We look for a transverse speed of sound of 4.4 km/s, within 0.1 km/s, among 13 crystals that contain sulfur. The transverse speed of sound is calculated with PBEsol in VASP, one candidate at a time. The mean atomic mass is already known for every candidate. Here it is:

| candidate | mean atomic mass (u) |
|---|---|
| Ba3SrS4 (Pm-3m) | 78.48 |
| MgZnCd2S4 (Pm) | 55.34 |
| Mg3HgSe2S2 (Pmm2) | 61.95 |
| Ca3SeS2 (P-3m1) | 43.89 |
| Cd2TeS (P-4m2) | 96.12 |
| Be6TeS5 (Cm) | 28.50 |
| Cs2CdS2O6 (R-3m) | 48.94 |
| MgSn3S4 (Pm-3m) | 63.58 |
| CuAg2SeC3S2N3 (Cm) | 41.70 |
| MgHg2S3 (P3m1) | 86.94 |
| GaAgHg2S4 (I-42m) | 88.38 |
| Pb4Te2SeS (C2/m) | 149.38 |
| Hg2SeS (P3m1) | 128.05 |

We can lean on earlier results for crystals that contain sulfur. In those, crystals with a higher mean atomic mass mostly had a lower transverse speed of sound. The choice follows this trend.

Our first calculation is for Hg2SeS. It gives 1.4 km/s. We are below the target. So we look for a lower mean atomic mass. Be6TeS5, at 28.50 u, gives 4.4 km/s. The search is over after two runs: this crystal is the one we were looking for.